I want to find, among 13 crystals of three elements, one with a Young's modulus of 57.60 GPa within 2.00 GPa. Each candidate is calculated separately with PBE+D3(BJ) in VASP 6.6.1. For each candidate I already know the volume per atom from earlier calculations:

| candidate | volume per atom (Å³) |
|---|---|
| GaInS2 (P-3m1) | 23.82 |
| Be2AsI (P3m1) | 21.05 |
| BiBrO (P4/nmm) | 20.94 |
| Mg2SbI (R3m) | 34.93 |
| ZnSnBr6 (R3) | 29.39 |
| Re2SeS3 (P3m1) | 17.39 |
| Zn2PBr (P3m1) | 23.42 |
| GaIn3Te4 (P3m1) | 33.98 |
| CaCdI4 (C2/m) | 37.48 |
| IrAsI (P3m1) | 22.22 |
| GaInSe2 (P-3m1) | 26.93 |
| PtSnS4 (P-3m1) | 20.09 |
| WMoTe4 (Cm) | 24.36 |

I choose using a trend from earlier results for crystals of three elements: where the volume per atom is larger, the Young's modulus is mostly lower.

I begin with Mg2SbI and get a Young's modulus of 23.34 GPa.

The result is below the target. Next I try GaInSe2, whose volume per atom is smaller (26.93 Å³), and obtain 40.38 GPa.

A linear estimate from the last two results gives a volume per atom of about 18.85 Å³. The closest remaining candidate is PtSnS4 (20.09 Å³), which yields 72.23 GPa.

I draw a straight line through the last two results. It meets the target at a volume per atom near 23.23 Å³, so I take Zn2PBr, with 23.42 Å³, and get 38.85 GPa.

A straight line through the last two results puts the target at a volume per atom of about 21.55 Å³. Of the crystals left, Be2AsI comes nearest (21.05 Å³), and it gives 57.69 GPa.

This is the crystal I was looking for, found after five runs.